Tuning the volume per atom of Cd2TeS (R3m) by pressure

To pin down the pressure at which Cd2TeS (R3m) had a volume per atom of 28.9 Å³, within 0.1 Å³, a series of Stillinger-Weber runs was made in LAMMPS. Only a fixed set of settings was available for the simulations: 0, 0.5, 1 and 1.5 GPa.

The search began at 1 GPa, which gave 28.5 Å³.
With the current value too low, the search drew on a basic fact: pressure lowers the volume per atom. Following it, the next run was made at 0 GPa and gave 29.1 Å³.
A straight line through the last two runs reached the target at about 0.33 GPa. The nearest available setting was 0.5 GPa, which gave 28.8 Å³.
This matched 28.9 Å³ closely enough, and the search was complete.